Matching a wanted band gap among crystals that contain oxygen

The task is to find, among 12 crystals that contain oxygen, a crystal whose band gap is 4.694 eV to within 0.200 eV. Each candidate is calculated in turn with r2SCAN, using VASP. The crystal structures used here had been relaxed beforehand with PBEsol.

The following table shows the known mean atomic mass of all candidates.

```
candidate  structure  mean atomic mass (u)
SrZrO3          Imma                 45.37
Si3GeO8         Pmm2                 23.74
MgSc2O4       spinel                 25.46
NaEuHfWO6      F-43m                 63.33
WMoO5           C2/m                 51.40
VMnS2O2           Pm                 33.67
ZnCuO2           R3m                 40.23
InCo3O6           R3                 38.76
ScGa2InO6         R3                 39.52
LaScAl2O6      I-42m                 33.38
Sr3NbGaO7       I4mm                 44.79
TaVO4           Pmma                 49.31
```

Since earlier results for crystals that contain oxygen show that those with a higher mean atomic mass mostly have a smaller band gap, we let the mean atomic mass guide our choice. We start with InCo3O6, whose band gap comes out as 1.134 eV. Too low. A crystal with a lower mean atomic mass should bring us closer, so we try Si3GeO8 with 23.74 u, which gives 4.678 eV. This is the crystal we wanted, found after two runs.